The task is to find the biaxial strain in the (001) plane at which Hf2VWO8 (C2/m) has a volume per atom of 12.211 Å³, to within 0.010 Å³. Calculations with MACE-MPA-0, run in MACE, are used for this. The admissible settings are -3, -2, -1 and 0 %, and no values between them are computed.

A first calculation at 0 % gives 12.284 Å³. Result so far: too high. Physical basis for the next step: stretching a crystal usually gives it more volume. Next setting: -2 %, giving 12.118 Å³. From a linear estimate based on the last two runs, the target should be reached at roughly -0.9 %. The nearest available setting is -1 %, so the next run is made there. It gives 12.205 Å³. This agrees with the target of 12.211 Å³ to within the tolerance, which ends the search after three runs.